### Target density of states near the Fermi level of Lu (hcp) by varying the thickness of a film with (0001) faces

Using GPAW and PBE, we sought the thickness of a film with (0001) faces at which the density of states near the Fermi level of Lu (hcp) comes to 2.05 states/eV per atom, with a tolerance of 0.03 states/eV per atom. The calculations are limited to 5.5, 10.9, 16.4 and 21.9 Å.

The run at 16.4 Å comes first and gives 2.19 states/eV per atom. That is too high, and one run does not show which way to go, so a second run follows at 21.9 Å. It gives 2.06 states/eV per atom. That is within tolerance, so no further run is needed. The search took two runs.